# Selecting from crystals that contain niobium by density of states near the Fermi level

Which of 14 crystals that contain niobium has a density of states near the Fermi level of 1.193 states/eV per atom, within 0.030 states/eV per atom? We calculate the density of states near the Fermi level for one candidate at a time, with PW91 in FLEUR. We take the structures as relaxed with PBEsol.

For all candidates the mean atomic mass is known in advance. Here it is:

```
candidate   structure  mean atomic mass (u)
Nb2SiC           R-3m                    56
NbAlCo2        P4/mmm                    59
NbW              Cmmm                   138
HfNbN2          P-6m2                    75
Nb2SnS           Imm2                    84
Ti3NbSi3Ge         Pm                    49
Ta3Nb3Pb2        Pmm2                   154
TiNbRu2        P4/mmm                    86
TiNbAlC         P-6m2                    45
ZrNbCN           P3m1                    53
NbB2           P6/mmm                    38
TiNbSi2          Pmm2                    49
NbMoN            P3m1                    68
Nb3AlPtMo3       Pmm2                    99
```

The choice follows a trend from earlier results for crystals that contain niobium: a higher mean atomic mass mostly comes with a higher density of states near the Fermi level.

Nb3AlPtMo3 goes first. It gives 1.140 states/eV per atom. The value falls short. We choose NbW, whose mean atomic mass of 138 u is higher. The calculation yields 0.578 states/eV per atom. The rule of thumb fails for NbW. Its value moves the wrong way. The mean atomic mass explains only part of the trend. The search continues. We need a higher value, so we move to a higher mean atomic mass. Ta3Nb3Pb2 has 154 u and gives 1.200 states/eV per atom. This crystal fits the target of 1.193 states/eV per atom. We end the search here.